### A crystal of specified minimum direct gap from crystals that contain cadmium

Target: a minimum direct gap of 1.87 eV within 0.08 eV, among 11 crystals that contain cadmium. Each candidate is calculated in turn with HSE06 in VASP 6.6.1. Geometries come from a prior relaxation with r2SCAN.

The table gives the mean atomic mass, already known, for every candidate.

```
candidate          mean atomic mass (u)
Zn2CdHg3Te6 (Cm)                  134.2
CdSiP2 (I-42d)                     50.6
MgZnCd2Se4 (R3m)                   78.8
BeCdHgSe3 (P3m1)                   93.2
Be5CdTe6 (P31m)                    76.9
Zn3CdO4 (Pmm2)                     46.6
CdHgSeS (P3m1)                    106.0
BeCdTeSe (Pmm2)                    82.0
Mg2ZnCdSe4 (P3m1)                  67.8
Zn2CdTeSe2 (P3m1)                  88.1
CaCdO2 (P4/mmm)                    46.1
```

The choice is guided by earlier results for crystals that contain cadmium: where the mean atomic mass is higher, the minimum direct gap is mostly smaller. Zn2CdTeSe2 comes first and gives 0.75 eV. Since the value is too low, the search moves to a lower mean atomic mass: CdSiP2 (50.6 u), giving 2.03 eV. To bring the value down, Mg2ZnCdSe4 with a higher mean atomic mass (67.8 u) is calculated next: 2.35 eV. With Mg2ZnCdSe4, the result moves away from the target despite its mean atomic mass. The search proceeds. To bring the value down, BeCdTeSe with a higher mean atomic mass (82.0 u) is calculated next: 1.85 eV. BeCdTeSe meets the target of 1.87 eV with 1.85 eV, after four runs.